**Target mean nearest-neighbour distance of MgGeN2 (P3m1): scan over biaxial strain in the (0001) plane**

The task was to find the biaxial strain in the (0001) plane at which the mean nearest-neighbour distance of MgGeN2 (P3m1) reached 1.889 Å, within 0.001 Å. This was answered with calculations using PBEsol in SIESTA. The available settings were -0.5, 0, +0.5 and +1 %, and no runs were made at other values.

We started at 0 %, which gave 1.892 Å.

The value at that point was too high. Since stretching a crystal usually moves its atoms apart, the next run used -0.5 %, which gave 1.889 Å.

With this result inside the tolerance, the search was complete after two runs.